This entry records the search for the pressure at which the lattice parameter a of TiO2 (I4_1/amd) reaches 3.7615 Å, within 0.0007 Å. Each run is a PET-OMAD-S calculation performed in UPET. Calculations are available only at the following settings: 0, 1.5, 3 and 4.5 GPa.

The search begins at 0 GPa, where the result is 3.7659 Å. So far the result is too high. It is known that pressure usually shortens the lattice parameters. The search therefore moves to 3 GPa, which yields 3.7564 Å. From the last two runs, a linear estimate puts the target at about 1.4 GPa. Of the settings available, 1.5 GPa lies closest, and there the result is 3.7611 Å. This is close enough to the target of 3.7615 Å to satisfy the tolerance. The search therefore ends, having required three runs.